Which of 8 crystals of the CsCl type has a volume per atom of 32.75 Å³, within 0.80 Å³? The volume per atom is calculated for one candidate at a time with PBE0 in VASP 6.6.1. For each candidate, the mean atomic mass is already known:

| candidate | mean atomic mass (u) |
|---|---|
| CaSe | 59.52 |
| NaI | 74.95 |
| MoSe | 87.46 |
| GaF | 44.36 |
| ZnCu | 64.46 |
| CsI | 129.91 |
| SnO | 67.35 |
| BAs | 42.87 |

In earlier results for crystals of the CsCl type, mean atomic mass and volume per atom have mostly risen together, a higher mean atomic mass going with a larger volume per atom. This helps decide which candidate to try. The calculation for GaF, the first candidate, gives 15.79 Å³. Since the value is too low, the search turns to a higher mean atomic mass, choosing NaI (74.95 u). It gives 32.98 Å³. That matches the target of 32.75 Å³, and the search stops with this crystal.